Among 11 point defects in crystals that contain caesium, which one has a substitution energy of 0.801 eV, within 0.100 eV? I find out with PET-OMat-S+D3(BJ) calculations in UPET 0.3.1, one crystal at a time.

Earlier calculations give the change in volume per atom for each candidate, as listed here.

```
candidate   crystal structure                                                               defect  change in volume (%)
Cs2SiF6                 Fm-3m                                           Ge-doped, cell of 36 atoms                   1.0
CsAuTe                   Pmma  As-doped, −2.4% biaxial strain in the (001) plane, cell of 24 atoms                  -0.8
Cs2YAgCl6               Fm-3m                                            S-doped, cell of 30 atoms                  -0.2
Cs2AgSbCl6              Fm-3m                                           Te-doped, cell of 30 atoms                   1.5
CsKGaAgF6               F-43m                                           Rb-doped, cell of 40 atoms                  -0.9
Cs2PtF6                 Fm-3m                                           Cu-doped, cell of 36 atoms                  -1.1
CsMo3S3                P6_3/m                                           Ru-doped, cell of 28 atoms                  -0.3
CsKF2                  P4/mmm                                           Tl-doped, cell of 32 atoms                  -1.8
CsICl2                   R-3m                                           Se-doped, cell of 32 atoms                  -1.0
CsK3Br4                 Im-3m                                           Cl-doped, cell of 32 atoms                  -0.8
CsRb3H4                 Pm-3m                                           Ba-doped, cell of 32 atoms                  -1.6
```

To pick candidates, I rely on what earlier results show for point defects in crystals that contain caesium: those with a larger change in volume per atom mostly have a higher substitution energy.

The first candidate is Cl-doped CsK3Br4, and its substitution energy comes out as -0.367 eV.

I need a higher value, so I go to a crystal with a larger change in volume per atom. For S-doped Cs2YAgCl6, with -0.2 %, I get 2.868 eV.

I need a lower value, so I go to a crystal with a smaller change in volume per atom. For Ru-doped CsMo3S3, with -0.3 %, I get 0.829 eV.

With this result I have found the crystal I was looking for.